Target minimum direct gap within a group of crystals of space group P3m1

This entry searches 14 crystals of space group P3m1 for one with a minimum direct gap of 2.080 eV, within 0.100 eV. Candidates are calculated one by one with HSE06@PBE in GPAW. Before these calculations, all structures had been relaxed with PBEsol.

The mean atomic mass of each candidate is already known:

\begin{tabular}{lr}
\hline
candidate & mean atomic mass (u) \\
\hline
NaPTeSe & 65.1 \\
Al2BP3 & 26.3 \\
Zn2SnS3 & 57.6 \\
Ca2AsCl & 47.6 \\
AlIn3N4 & 53.4 \\
ZnCd7S8 & 69.3 \\
Cd5HgSeS5 & 83.5 \\
Zn5HgTe5Se & 103.7 \\
Si2SnCO8 & 26.2 \\
Mg8Se3S5 & 37.0 \\
Cd6Se5S & 91.8 \\
Cd4HgTe5 & 128.8 \\
Mg6TeSe4S & 51.8 \\
Mg3Te2Se & 67.8 \\
\hline
\end{tabular}

For crystals of space group P3m1, earlier results indicate that the minimum direct gap is mostly smaller where the mean atomic mass is higher. The search uses this to decide which candidate to try. Run 1 is Cd6Se5S. Its minimum direct gap comes out as 1.470 eV. This is too low. The next candidate is ZnCd7S8, whose mean atomic mass is lower, at 69.3 u. It gives 2.159 eV. This is the crystal searched for. The search ends.